# Searching crystals that contain scandium for a chosen transverse speed of sound

Task: pick out, from 10 crystals that contain scandium, one with a transverse speed of sound of 3.361 km/s (within 0.200 km/s). The transverse speed of sound comes from PET-OMAD-S runs in UPET 0.3.1, one crystal per run.

Each candidate's mean nearest-neighbour distance is already known from earlier work. Here they are.

| candidate | structure | mean nearest-neighbour distance (Å) |
|---|---|---|
| Sc3InO | Pm-3m | 2.377 |
| YSc2InN4 | R3m | 2.289 |
| ScInN2 | I4_1/amd | 2.227 |
| Sc4Sb3As | Pm-3m | 2.859 |
| Sc6AlN7 | R-3m | 2.198 |
| ScTiN2 | P4/mmm | 2.157 |
| LaSc2S4I | P4/mmm | 2.588 |
| Sc3AuRh2 | P-3m1 | 2.763 |
| ScInO3 | P6_3/mmc | 2.080 |
| ScCuSn | half-Heusler | 2.662 |

Earlier work on crystals that contain scandium helps here. In those crystals, the transverse speed of sound mostly falls as the mean nearest-neighbour distance rises. So we pick candidates accordingly.

First up is LaSc2S4I, with a result of 1.946 km/s.

That is too low. So we pick a crystal with a smaller mean nearest-neighbour distance: YSc2InN4, whose mean nearest-neighbour distance is 2.289 Å. It gives 4.357 km/s.

Drawing a straight line through the last two results suggests a mean nearest-neighbour distance of about 2.413 Å. Next is Sc3InO, which comes nearest with 2.377 Å. It returns 3.401 km/s.

This is the crystal we were looking for.